**Screening crystals with the cubic Laves structure for a set value of Debye temperature**

This report tracks a search among 11 crystals with the cubic Laves structure for a Debye temperature of 515 K within 7 K, using PET-OMat-S in UPET 0.3.1, one candidate per run. For each candidate, the mean nearest-neighbour distance from earlier calculations is listed below.

```json
[
  {"candidate": "KBi2", "mean nearest-neighbour distance (Å)": 3.5879},
  {"candidate": "ZrMo2", "mean nearest-neighbour distance (Å)": 2.8466},
  {"candidate": "SrCo2", "mean nearest-neighbour distance (Å)": 2.7897},
  {"candidate": "TaNb2", "mean nearest-neighbour distance (Å)": 2.8728},
  {"candidate": "NbOs2", "mean nearest-neighbour distance (Å)": 2.7325},
  {"candidate": "HfNi2", "mean nearest-neighbour distance (Å)": 2.5808},
  {"candidate": "CaIr2", "mean nearest-neighbour distance (Å)": 2.8329},
  {"candidate": "HfFe2", "mean nearest-neighbour distance (Å)": 2.5970},
  {"candidate": "HfIr2", "mean nearest-neighbour distance (Å)": 2.7660},
  {"candidate": "Ti2Ta", "mean nearest-neighbour distance (Å)": 2.7935},
  {"candidate": "Co2Mo", "mean nearest-neighbour distance (Å)": 2.4674}
]
```

In earlier results for crystals with the cubic Laves structure, the Debye temperature is mostly lower where the mean nearest-neighbour distance is larger. This is used to pick candidates. The first calculation, for CaIr2, gives 278 K. Too low. We move to a smaller mean nearest-neighbour distance and take Co2Mo (2.4674 Å), which gives 513 K. This is the crystal that was looked for, and the search ends.